Runs with rVV10 in VASP 6.6.1 determine the pressure at which ZnH6C2 (P2_1/c) has a minimum optical phonon frequency of 69.6 cm⁻¹, within 1.0 cm⁻¹. Runs are possible at 0, 2, 4 and 8 GPa only.

The initial setting is 0 GPa, and the result is 28.7 cm⁻¹. The opening run takes the outermost setting and falls short of the target. No setting lies further out, so the next candidate is 2 GPa. It gives 68.9 cm⁻¹. This meets the target of 69.6 cm⁻¹ within the tolerance, so no further run follows.